The transverse speed of sound of 11 crystals of space group P-3m1 is calculated one by one with MACE-MPA-0 (MACE) until one reaches 2.9 km/s within 0.1 km/s. Mean atomic mass is available for every candidate:

```
candidate   mean atomic mass (u)
AlAu2BiO4                   86.7
Lu3Sb2S                    133.4
Al3Co                       35.0
CuAuSn2                    124.5
LuYAl2O6                    41.4
Sn6SeS5                     79.3
AlGa3Au4O8                  72.0
LiMg3Au2                    79.0
LuScIn2O6                   54.6
FeNi4Pd                     66.2
SnPb2Se3                   128.3
```

Previous results for crystals of space group P-3m1: higher mean atomic mass, mostly lower transverse speed of sound. Used to order the candidates.

Sn6SeS5 first. Result 2.0 km/s.

To bring the result up, Al3Co is calculated next, with a lower mean atomic mass of 35.0 u. It gives 3.1 km/s.

A line through the last two points gives mean atomic mass near 43.1 u. LuYAl2O6, at 41.4 u, is nearest. Result 3.8 km/s.

LuYAl2O6 moved the result away from the target, against the rule of thumb. Mean atomic mass does not decide alone. Search continues. With the result above the target, we turn to a higher mean atomic mass. The candidate LiMg3Au2 has a mean atomic mass of 79.0 u and gives 1.9 km/s.

Linear estimate: mean atomic mass about 59.2 u. Closest remaining candidate LuScIn2O6 (54.6 u): 2.9 km/s.

That meets the target of 2.9 km/s, so this crystal is the one looked for. Stopped after five runs.